Which of 10 crystals that contain titanium has a band gap of 3.5 eV, within 0.1 eV? Runs with RPBE in SIESTA 5.4.2 test one candidate at a time. Known values of mean nearest-neighbour distance from earlier calculations are given in the table for each candidate.

| candidate | structure | mean nearest-neighbour distance (Å) |
|---|---|---|
| TiSi2SnO8 | Pmmm | 1.88 |
| TiMoSi3Ge | C2 | 2.56 |
| Ti2SiGe | C2/m | 2.64 |
| HfTi2N3 | C2/m | 2.17 |
| TiGe3O8 | Cmmm | 1.92 |
| Ba2ZrTiO6 | P4/mmm | 2.22 |
| Mg2TiSiO6 | R3 | 1.89 |
| ZrHf2TiO8 | P1 | 2.01 |
| Ti3GeO8 | P3 | 1.81 |
| Ti3NbSi8 | Pmm2 | 2.53 |

For crystals that contain titanium, earlier results link mean nearest-neighbour distance and band gap. A larger mean nearest-neighbour distance mostly comes with a smaller band gap. The choice below follows this.

ZrHf2TiO8 is calculated first. The band gap is 3.1 eV. The last result is too low, so the search moves to a smaller mean nearest-neighbour distance. TiGe3O8 (1.92 Å) gives 0.2 eV. The result of TiGe3O8 contradicts the rule of thumb. It lies further from the target. The mean nearest-neighbour distance is not the only factor. The search goes on. Result too low. Next candidate Ti3GeO8, mean nearest-neighbour distance 1.81 Å, smaller than before. Result 3.6 eV. It meets the target of 3.5 eV within the tolerance. The search stops after three runs.